### Matching a target mean nearest-neighbour distance within crystals that contain oxygen

The question is which of 8 crystals that contain oxygen has a mean nearest-neighbour distance of 2.172 Å, within 0.020 Å. The mean nearest-neighbour distance is calculated with WC in SIESTA, one candidate at a time. Known mean atomic masses of the candidates:

| candidate | structure | mean atomic mass (u) |
|---|---|---|
| Al2GaInO6 | R3 | 33 |
| NaLaSn2O6 | I-42m | 50 |
| SrRuO3 | cubic perovskite | 47 |
| AlCuC2O6 | R-3 | 21 |
| Sr3P2O8 | R-3m | 35 |
| BaO | NiAs type | 77 |
| BaSrZr2O6 | I-42m | 50 |
| TaNbAg2O6 | R3 | 59 |

For crystals that contain oxygen, earlier results link the mean atomic mass to the mean nearest-neighbour distance. A higher mean atomic mass mostly means a larger mean nearest-neighbour distance. Candidates are chosen accordingly. The first calculation is for SrRuO3. The result is 2.124 Å. The value lies below the target. So the next candidate should have a higher mean atomic mass. NaLaSn2O6 is chosen, at 50 u. Its result is 2.163 Å. The condition is fulfilled by this crystal. No further candidates are examined.